Finding the right electron affinity among films with (110) faces

To find which of 10 films with (110) faces reached an electron affinity of 4.758 eV, within 0.100 eV, candidates were calculated singly with MS2 in VASP 6.6.1. The structures used here had first been relaxed with r2SCAN.

The table below shows the band gap for every candidate, taken from earlier calculations.

| candidate | crystal structure | film | band gap (eV) |
|---|---|---|---|
| HfSnS4(110) | Imma | 10.4 Å | 1.429 |
| InN(110) | zinc blende | 10.6 Å | 0.448 |
| InAgSe2(110) | I-42d | 13.1 Å | 1.054 |
| NbBiO4(110) | Cmc2_1 | 3.8 Å | 3.225 |
| MgO(110) | zinc blende | 16.3 Å | 3.196 |
| InSb(110) | zinc blende | 4.6 Å | 1.121 |
| CdSe(110) | zinc blende | 11.0 Å | 1.528 |
| CaSe(110) | rock salt | 12.5 Å | 2.286 |
| HgTe(110) | zinc blende | 6.9 Å | 0.813 |
| Na2Se(110) | antifluorite | 9.7 Å | 2.503 |

The choice of candidates drew on a pattern seen earlier in films with (110) faces: where the band gap was larger, the electron affinity was mostly smaller.

First came CaSe(110), and its electron affinity turned out to be 2.234 eV. The value was too low, pointing to a smaller band gap. The next candidate, InN(110) with 0.448 eV, gave 4.790 eV. This crystal met the target, and the search ended there.